**Target minimum direct gap of AlP (zinc blende): determination of the biaxial strain in the (001) plane**

The biaxial strain in the (001) plane is sought at which AlP (zinc blende) has a minimum direct gap of 3.93 eV within 0.02 eV. Each run is an HSE06 calculation in PySCF. Geometries come from a prior relaxation with PBE. Calculations are available only at 0, +0.75, +1.5 and +2.25 %.

The first run, at 0 %, gives 4.04 eV. With the first run at an extreme setting giving too high a value, the search can continue on one side only. It continues with +1.5 %, which gives 3.80 eV. By a straight line through the last two results, the target lies at about +0.69 %. Run at the nearest setting, +0.75 %: 3.92 eV. This meets the target within the tolerance, and no further runs are needed.

The runs above are tabulated in the order made.

```
strain (%)  minimum direct gap (eV)
0                              4.04
1.5                            3.80
0.75                           3.92
```